## Finding the biaxial strain in the (001) plane that gives W3MoO12 (Pmm2) the wanted volume per atom

The task is to find the biaxial strain in the (001) plane that brings the volume per atom of W3MoO12 (Pmm2) to 14.15 Å³, within 0.02 Å³, using PBEsol in the unnamed plane-wave code. The runs available to us cover -1.6, -0.8, 0, +0.8 and +1.6 %, and nothing in between.

We start at 0 % and get 13.90 Å³. We are too low at this point. The physics helps here: stretching a crystal usually gives it more volume. So we move to +1.6 %, and that gives 14.16 Å³. That is within the tolerance, so we stop.